One of 15 crystals that contain silicon with a band gap of 6.1 eV, within a tolerance of 0.2 eV, is sought. The candidates are calculated in turn with HSE06@PBE, using GPAW. The crystal structures had been relaxed beforehand with PBE. The mean atomic mass of each candidate is already known and is listed in the table below.

\begin{tabular}{lrr}
\hline
candidate & structure & mean atomic mass (u) \\
\hline
HfSi3O8 & C2/m & 33 \\
Mg4Zr2SiSnN8 & P1 & 34 \\
Y2Si3N4O3 & P-42\_1m & 31 \\
KAlSiO4 & P6\_3 & 23 \\
SnSiO4 & F222 & 35 \\
SiGePb2C4 & P-42m & 70 \\
HfSi2SnO8 & I-4m2 & 40 \\
Be2SiGeAs4 & I-4 & 52 \\
SiGe2PbO8 & P2 & 42 \\
Si2CN4 & Aea2 & 18 \\
LiSiNO & Pca2\_1 & 16 \\
Y2Si3P4O3 & P-42\_1m & 36 \\
Si2CO6 & C222 & 18 \\
ZrSiGeO6 & P2 & 32 \\
LiAlSi2N4 & I-4 & 18 \\
\hline
\end{tabular}

The selection makes use of the observation, from earlier results for crystals that contain silicon, that a higher mean atomic mass is mostly accompanied by a smaller band gap. The first candidate is Be2SiGeAs4, for which a band gap of 1.1 eV is obtained. Since the value falls short of the target, a candidate with a lower mean atomic mass is chosen, namely LiSiNO (16 u). The calculation yields 6.9 eV. A straight line through the last two points meets the target at a mean atomic mass of about 21 u. The candidate nearest to this among those left is KAlSiO4 (23 u), which gives 6.2 eV. The result lies within the tolerance of the target, so this is the crystal that was looked for, and the search is concluded after three runs.